## A target ionisation energy among films that contain nitrogen

We search 13 films that contain nitrogen for an ionisation energy of 2.215 eV. The tolerance is 0.080 eV. Candidates are calculated one at a time with PBE in the unnamed code.

Earlier calculations give the mean nearest-neighbour distance of each candidate. The table lists these values.

| candidate | crystal structure | film | mean nearest-neighbour distance (Å) |
|---|---|---|---|
| Ba3SbN(11-20) | P6_3/mmc | 15.2 Å | 2.84 |
| Ga3InN4(010) | Cm | 6.6 Å | 1.93 |
| ScGaIn2N4(11-20) | – | 7 Å, Ga at the surface | 1.99 |
| AlBN2(010) | Pmc2_1 | 15.1 Å | 1.66 |
| La4Se3N2(100) | Pnnm | 10.8 Å | 2.59 |
| BN(11-20) | wurtzite | 3.8 Å | 1.46 |
| YSc3Ga2In3N9(010) | – | 7 Å, Ga at the surface | 2.21 |
| ScAlGaN3(010) | C2/c | 13.9 Å | 2.06 |
| Al9SbAs2N6(100) | – | 10 Å, Sb at the surface | 1.98 |
| Al2Ga2AsN3(010) | Cm | 5.1 Å | 1.94 |
| AlGa5N6(10-10) | P31m | 14.4 Å | 1.91 |
| AlGa4InN6(010) | Cm | 9.8 Å | 1.92 |
| ScInN2(11-20) | R-3m | 11.5 Å | 2.20 |

Earlier results for films that contain nitrogen show a trend. Those with a larger mean nearest-neighbour distance mostly have a lower ionisation energy. We use this to guide the choice. We calculate Al2Ga2AsN3(010) first. Its ionisation energy is 5.213 eV. Too high. The next choice is Ba3SbN(11-20), whose mean nearest-neighbour distance is larger, at 2.84 Å. Its result is 2.267 eV. This is the crystal we wanted. No further candidates are needed.